For WSnO5 (Pmc2_1), the biaxial strain in the (100) plane is sought at which the density comes to 5.39 g/cm³ (within 0.02 g/cm³). Calculations with PBEsol in VASP were used for this. Calculations can be carried out at 0, +1, +2 and +3 % only.

The first run, at 0 %, gives 5.52 g/cm³. The value so far is too high. Since stretching a crystal usually lowers its density, the next run uses +2 %, which gives 5.29 g/cm³.

The linear estimate based on the last two points is about +1.1 %. Since +1 % is the nearest setting that can be used, it was run next and yields 5.40 g/cm³. This falls within the tolerance, so the search is complete after three runs.